Objective: identify which of 13 crystals that contain hafnium has a bulk modulus of 58 GPa, within 7 GPa. The bulk modulus is calculated for one candidate at a time with SevenNet-0+D3(BJ) in SevenNet.

The formation energy of each candidate, known from earlier calculations, is listed below.

```
candidate   structure  formation energy (eV/atom)
MgHf2O5          Cmcm                       -3.40
HfPtS4           P2/m                       -1.00
KLaHf2O6         Pmm2                       -3.42
Ba3HfSn2O9     P4/mmm                       -2.75
Hf2SiSnO8        Cmm2                       -2.86
Ba3Zr2HfO9     P4/mmm                       -3.41
HfGeO4           Cmmm                       -2.64
Zr3Hf2O10        R-3m                       -3.47
Hf2SiGeO8        Imm2                       -2.83
Zr3HfS8         I-42m                       -1.55
NaHf2BiO6      P4/mmm                       -2.69
ZrHfSiGeO8        I-4                       -2.93
HfTiSe4          P2_1                       -1.13
```

In earlier results for crystals that contain hafnium, crystals with a higher formation energy mostly had a lower bulk modulus, and this is used to direct the search.

1. For Hf2SiGeO8, the first crystal calculated, the bulk modulus comes out as 212 GPa.
2. Since the value exceeds the target, the search moves to a higher formation energy. HfPtS4, at -1.00 eV/atom, gives 54 GPa.

The search is complete: the crystal sought has been identified after two runs.